Our goal is a crystal with a volume per atom of 20.60 Å³, within 0.50 Å³, chosen from 15 crystals that contain tellurium. The calculations use PBEsol in VASP 6.6.1, and we run them for one candidate at a time.

We already know the mean atomic mass of every candidate. It is shown in the table below.

```
candidate	structure	mean atomic mass (u)
MgHg3Te4	Pm	142
Cd2Sn2TeSe3	P4/mmm	103
Zn3TeS2	I-4m2	65
Mg2Zn2CdTe5	Imm2	93
Mg4TeSeS2	Cmmm	46
Zn3SnTeSe2S	Pmm2	79
Mg2TeS	P4/mmm	52
CaMn2Te3	P-3m1	89
AsTe2	CdI2 type	110
Zn3CdTe2S2	Amm2	78
Hg4SnTe4Se	R3m	151
AsTe3H	R-3	92
Cd4TeSeS2	P1	90
ZnBe2Cd2Te5	R3m	95
AlInHgTe4	I-4	122
```

Among crystals that contain tellurium, a higher mean atomic mass mostly goes together with a larger volume per atom, as earlier results show. This gives us a useful hint for choosing the next candidate.

1. First we take Cd2Sn2TeSe3, for which the volume per atom is 25.47 Å³.
2. To bring the value down, a crystal with a lower mean atomic mass is needed. Zn3TeS2, with a mean atomic mass of 65 u, gives 21.92 Å³.
3. From a straight line through the two most recent results, we aim for a mean atomic mass of about 51 u. The nearest candidate left is Mg2TeS, at 52 u, and the calculation gives 21.84 Å³.
4. Since the value exceeds the target, the next candidate should have a lower mean atomic mass. The calculation for Mg4TeSeS2, whose mean atomic mass is 46 u, gives 20.27 Å³.

This matches the target of 20.60 Å³, so this crystal is the one we were looking for. The search took four runs.